Target density of TaNb2C3 (Immm): scan over biaxial strain in the (100) plane

The task was to find the biaxial strain in the (100) plane at which the density of TaNb2C3 (Immm) reached 10.22 g/cm³, within 0.02 g/cm³. This was answered with calculations using PBE in VASP. Calculations were possible only at -3.6, -2.4, -1.2 and 0 %, so the search was restricted to these settings.

The first run, at −1.2 %, gave 10.07 g/cm³. Because stretching a crystal usually lowers its density, a value that was too low pointed towards −3.6 %. The run at −3.6 % gave 10.40 g/cm³. A straight line through the last two runs reached the target at about −2.3 %. The nearest available setting was −2.4 %, which gave 10.23 g/cm³. This was close enough to the target, and we stopped the search at that point.